## Films with (110) faces: looking for a chosen electron affinity

Using HSE06@PBE in GPAW, we go through 9 films with (110) faces one by one, looking for an electron affinity of 1.689 eV within 0.100 eV. All calculations start from structures relaxed with PBE.

We already have the band gap for all candidates from earlier calculations. Here they are:

```
candidate      crystal structure                     film  band gap (eV)
LiZnN(110)          half-Heusler                   10.4 Å            1.5
BN(110)              zinc blende                   12.8 Å            4.0
ZnSe(110)            zinc blende                   18.3 Å            2.4
SnPbTe2(110)              P4/mmm                   16.2 Å            0.7
MgO(110)               rock salt                    9.0 Å            3.6
BaCl2(110)                     –  10 Å, Ba at the surface            6.0
BP(110)                        –   10 Å, P at the surface            1.3
CsTlBrCl(110)               P4mm                    3.4 Å            4.1
Cd2As2O7(110)               C2/m                    5.6 Å            3.6
```

Past results for films with (110) faces point the way: a larger band gap has mostly come with a smaller electron affinity, and the choice follows from that.

The first candidate is Cd2As2O7(110), and its electron affinity comes out as 5.195 eV.

The value lies above the target, and CsTlBrCl(110), whose band gap of 4.1 eV is larger, is tried next. The result is 1.745 eV.

That fits the target of 1.689 eV, so this crystal is the answer.